## Finding a crystal with a target shear modulus among crystals of three elements

We searched 12 crystals of three elements for one with a shear modulus of 35 GPa, to within 4 GPa. Candidates were calculated one after the other with SevenNet-0 in SevenNet 0.13.0.

Earlier calculations give the volume per atom of every candidate. These values are collected in the table below.

| candidate | volume per atom (Å³) |
|---|---|
| SrZrO3 (cubic perovskite) | 14.8 |
| Sc6InN7 (C2/m) | 11.6 |
| Mg2CdCu (Heusler) | 18.3 |
| TiSiC2 (R3m) | 11.7 |
| Mg6TeSe5 (P3m1) | 28.1 |
| VMnBi2 (P-3m1) | 23.0 |
| Mn5Pd3Pt2 (P2/m) | 15.2 |
| Hf3MoN4 (P-6m2) | 11.3 |
| Ti4CrN5 (Immm) | 9.5 |
| Ca3GeAs (Pm-3m) | 33.6 |
| MgZnTe2 (P4/mmm) | 25.5 |
| W3MoO12 (P4/mmm) | 14.4 |

Among crystals of three elements, a larger volume per atom mostly goes with a lower shear modulus, according to earlier results. This guides which candidate to try next. For the first candidate, Mg6TeSe5, the calculation yields a shear modulus of 17 GPa. This is too low, so the next candidate should have a smaller volume per atom. We chose MgZnTe2, with a volume per atom of 25.5 Å³, which gives 23 GPa. A linear estimate from the last two results places the target near a volume per atom of 20.3 Å³. The closest remaining candidate is Mg2CdCu, at 18.3 Å³, which gives 10 GPa. The result for Mg2CdCu moved away from the target, against the rule of thumb, so the volume per atom is not all that matters here. The search continues nonetheless. Since the result is too low, we moved to a smaller volume per atom and calculated W3MoO12 (14.4 Å³), obtaining 112 GPa. A straight line through the last two results puts the target at a volume per atom of about 17.3 Å³. Of the candidates left, Mn5Pd3Pt2 comes nearest (15.2 Å³), and it gives 36 GPa. This crystal is the one we were looking for, and the search ends here.